The question is which share of Si replaced by Ge brings the formation energy of Pd2Si (P-62m) to -0.709 eV/atom, within 0.009 eV/atom. It is answered with PBEsol in the unnamed plane-wave code. The data set covers 0, 33.3, 66.7 and 100 % and no other settings.

The first run, at 66.7 %, gives -0.636 eV/atom. The result is above the target. A second run at 0 % shows the direction. It gives -0.761 eV/atom. Drawing a straight line through the last two results puts the target near 28 %. The closest setting we can use is 33.3 %. The result is -0.715 eV/atom. The target is met within the tolerance. The search ends after three runs.